Which of these 13 crystals of space group Pm has a Debye temperature of 99.88 K, to within 10.00 K? We work through them one at a time with PBEsol in the unnamed code.

From earlier calculations we already know the volume per atom of every candidate. Here they are:

```
candidate     volume per atom (Å³)
WMoSn2O10                     16.1
ZrHfTi2Si4                    15.8
Li4Cd2GeSnS8                  21.6
Zr2HfSi3N8                    13.1
Pd3PtSi4                      14.6
Mg8TeSeS6                     24.1
In4TeS3                       25.3
Al4SeS3                       23.5
Cs2Ag4IBrCl4                  31.0
LaLu2YO6                      13.6
In2AsP                        26.8
Sc3AlN4                       12.4
Si7Ge                         20.3
```

Earlier results for crystals of space group Pm show that those with a larger volume per atom mostly have a lower Debye temperature. We use this to guide the choice among the candidates.

First up is Mg8TeSeS6, with a result of 291.43 K. Above target, so we go to In2AsP, whose volume per atom is larger at 26.8 Å³. Result: 260.87 K. That is too high, so next we take a crystal with a larger volume per atom: Cs2Ag4IBrCl4, whose volume per atom is 31.0 Å³. It gives 98.77 K. This is within the tolerance, so the search ends with this crystal after three runs.